An energy above the bulk of 0.63 J/m², within 0.02 J/m², is wanted from one of 8 sheets that contain hydrogen. Calculations with r2SCAN+rVV10 in VASP test the candidates one after another.

The layer spacing of every candidate is known from earlier calculations. The table lists them.

```
candidate      form  layer spacing (Å)
MgH2O2     2 layers              4.605
SnPHO3     2 layers              6.083
GeH        2 layers              5.016
SiH        2 layers              5.017
CdH2O2     3 layers              4.586
NiH2O2     4 layers              4.467
CoH2O2     4 layers              4.538
FeH2O2     3 layers              4.473
```

A guide for sheets that contain hydrogen: when the layer spacing is larger, the energy above the bulk is mostly lower. Earlier results show this.

GeH is tried first. Its energy above the bulk is 0.18 J/m². The result falls short of the target, so a smaller layer spacing is needed. NiH2O2 has 4.467 Å and gives 0.72 J/m². A straight line through the last two results puts the target at a layer spacing of about 4.558 Å. The closest remaining candidate is CoH2O2, at 4.538 Å. It gives 0.72 J/m². The result exceeds the target, so a larger layer spacing is needed. MgH2O2 has 4.605 Å and gives 0.61 J/m². That matches the target of 0.63 J/m². The search ends here.